Using PET-OMAD-S in UPET, we look for the biaxial strain in the (0001) plane at which the strain normal to the plane of Zr5Sn3Se (P6_3/mcm) comes to -0.97 %, with a tolerance of 0.10 %. We can only run the calculations at -1.6, -0.8, +0.8 and +1.6 %.

The search starts at +0.8 %, where the result is -0.54 %. So far the result is too high. We know that a crystal that is stretched in a plane usually gets thinner across it. This points to +1.6 %, which yields -1.01 %. The result falls within the tolerance, so no further run is needed. Interpolation between the runs places the exact value of -0.97 % at about +1.532 %.